We have 8 crystals of space group R3 and want one with an elastic constant C12 of 26.7 GPa, give or take 5.0 GPa. The elastic constant C12 is obtained from PET-MAD-S 1.6 calculations in UPET 0.3.1, for one candidate after another. We already have the volume per atom for each candidate from previous calculations:

| candidate | volume per atom (Å³) |
|---|---|
| ZrCdAu6Se6 | 25.37 |
| MgCdSn2O6 | 12.07 |
| Ga2BN3 | 9.35 |
| Ge3Sn3N8 | 13.19 |
| TaWMoN3 | 10.34 |
| Cu3AuPd2Sn6 | 19.93 |
| Li2HfWSe6 | 21.86 |
| MgCdPb2O6 | 13.09 |

For crystals of space group R3, previous results suggest that the elastic constant C12 is mostly lower where the volume per atom is larger. The choice is guided by this. For the first candidate, Ge3Sn3N8, the calculation gives 93.1 GPa. That is too high, so next we take a crystal with a larger volume per atom: Cu3AuPd2Sn6, whose volume per atom is 19.93 Å³. It gives 89.9 GPa. The value exceeds the target, so we turn to a crystal with a larger volume per atom. For ZrCdAu6Se6, at 25.37 Å³, the result is 24.2 GPa. The search is therefore over: this crystal meets the requirement.